Target for this search: a shear modulus of 29.1 GPa, within 1.0 GPa, among 12 crystals that contain calcium. Candidates are calculated in turn with PET-OMat-S in UPET. From earlier calculations, mean nearest-neighbour distance is already known for each candidate:

| candidate | mean nearest-neighbour distance (Å) |
|---|---|
| Sr2Ca2LiGaAs4 (Cm) | 2.74 |
| CaLi9Co2 (P6/mmm) | 2.65 |
| CaCoF4 (Cmmm) | 2.09 |
| SrCaCu2Sb2 (P-3m1) | 2.85 |
| Ca2PBr (R-3m) | 2.93 |
| Ba2Ca5 (C2/m) | 3.92 |
| Ca6As3Br2Cl (P31m) | 2.89 |
| Sr4Ca4GeSn3 (Pm) | 3.25 |
| Ca3AgAu2Sb2P (Pm) | 2.83 |
| Ca3Ag3As2P (P-6) | 2.81 |
| Ca2Pb3Sb3 (P-4m2) | 3.40 |
| CaAlIn (Imma) | 3.09 |

For crystals that contain calcium, earlier results indicate that shear modulus mostly falls where mean nearest-neighbour distance is larger. The search uses this to pick candidates.

A first calculation on Ba2Ca5 yields 5.7 GPa. Since the result is too low, Ca2PBr is chosen next for its smaller mean nearest-neighbour distance of 2.93 Å, and it gives 20.7 GPa. Too low. Next is CaLi9Co2, whose mean nearest-neighbour distance of 2.65 Å is smaller, with a result of 9.2 GPa. That is further from the target than before, so the mean nearest-neighbour distance of CaLi9Co2 did not predict it well. The search continues. Since the result is too low, CaCoF4 is chosen next for its smaller mean nearest-neighbour distance of 2.09 Å, and it gives 28.8 GPa. With this result the crystal that was looked for has been found.